For 12 crystals of space group Pm that contain nitrogen, the aim is to find one with a minimum optical phonon frequency of 57.19 cm⁻¹ (tolerance 2.00 cm⁻¹). The minimum optical phonon frequency was obtained one candidate at a time, using PET-OMat-S in UPET.

For each candidate, bulk modulus is already known from earlier calculations and is listed here:

| candidate | bulk modulus (GPa) |
|---|---|
| Ga4SbAs2N | 63.3 |
| HfSn2N4 | 90.7 |
| Ta2WCN2 | 310.9 |
| AlIn2SbN2 | 66.9 |
| Ga3As3N8 | 89.8 |
| AlGaAsN | 74.0 |
| Hf3Ti2WN6 | 266.3 |
| AlIn2PN2 | 98.0 |
| ZrHfN | 182.3 |
| Y4Sc2InBN8 | 114.7 |
| Ge5SnN8 | 144.0 |
| AlIn2AsN2 | 85.5 |

For crystals of space group Pm that contain nitrogen, earlier results show that a higher bulk modulus mostly goes with a higher minimum optical phonon frequency. This was used to guide the choice.

For Ge5SnN8, taken as the first candidate, 88.14 cm⁻¹ is obtained.

This is too high, so a crystal with a lower bulk modulus is taken next: Ga4SbAs2N, with a bulk modulus of 63.3 GPa. It gives 56.09 cm⁻¹.

The search therefore stops here, since this is the crystal that was sought.